For AlCo (CsCl type), the aim is to find the pressure at which the volume per atom comes to 10.75 Å³ within 0.04 Å³. Calculations with PBEsol, carried out in the unnamed code, settle the matter. Runs are possible at no settings other than 0, 5, 10 and 15 GPa, so the question can be answered only to within the spacing of this set.

At 0 GPa, the starting point, the result is 11.25 Å³. It is known that pressure lowers the volume per atom. With the current value too high, this fixes the side on which the search must continue, and the run with 10 GPa returned 10.73 Å³. That is close enough to 10.75 Å³, so no further run is needed. If one interpolates between the runs, the value of exactly 10.75 Å³ corresponds to about 9.62 GPa.